We look for the crystal among 15 crystals of space group C2/m whose density is 6.31 g/cm³, within 0.20 g/cm³, and calculate the density of one candidate at a time with MACE-MPA-0 in MACE 0.3.16. We already know the mean atomic mass of every candidate and list it below.

```
candidate   mean atomic mass (u)
La4ZnPdO8                     61
TiPtSn2Se8                    93
FeNi2B3                       34
TaAsO                         91
K4AgAuBi2                    110
CoNiRu                        73
Zr2HfVS8                      56
CaHfPd4P4                     77
Cd2SeS                        84
Li2CeYSe4                     70
Ta6WGe7                      127
TlAg3Se2                     114
Sc2InCu3O6                    41
CaMg2Hg3O6                    66
Al6Ga                         33
```

Earlier results for crystals of space group C2/m show that those with a higher mean atomic mass mostly have a higher density, and this guides the choice of the next candidate.

A calculation for Zr2HfVS8, the first candidate, yields 4.13 g/cm³. Too low, so we pick a crystal with a higher mean atomic mass. The choice is Cd2SeS, at 84 u, which gives 6.25 g/cm³. This crystal fits the target of 6.31 g/cm³, and the search concludes after two runs in total.